**Biaxial strain in the (010) plane required for a target density in NiCu2Ag3Sn2 (Amm2)**

The target is a density of 9.81 g/cm³ for NiCu2Ag3Sn2 (Amm2), within 0.01 g/cm³, and the setting to be found is the biaxial strain in the (010) plane. All runs use PBEsol in VASP. Calculations can be run only at the following settings: -2.25, -1.5, -0.75 and 0 %.

A first run at 0 % gives 9.77 g/cm³.

The value so far is too low. Since stretching a crystal usually lowers its density, the next run moves to -0.75 %, which gives 9.81 g/cm³. With this result inside the tolerance, the search for 9.81 g/cm³ is complete after two runs.